For NbAgS3 (R3c), the aim is to find the strain along [1-100] under uniaxial stress at which the volume per atom comes to 19.646 Å³, within 0.006 Å³, using PBEsol calculations in the unnamed code. Only the settings 0, +1.2, +2.4 and +3.6 % were available for the runs.

A first run is made at +2.4 % and gives 19.694 Å³. It is known that stretching a crystal usually gives it more volume. With the present value too high, the next run therefore uses 0 %, which yields 19.625 Å³. The last two runs, joined by a straight line, place the target at about +0.7 %. At +1.2 %, the nearest setting to that, the result is 19.643 Å³. Since this result is close enough to the target of 19.646 Å³, the search ends.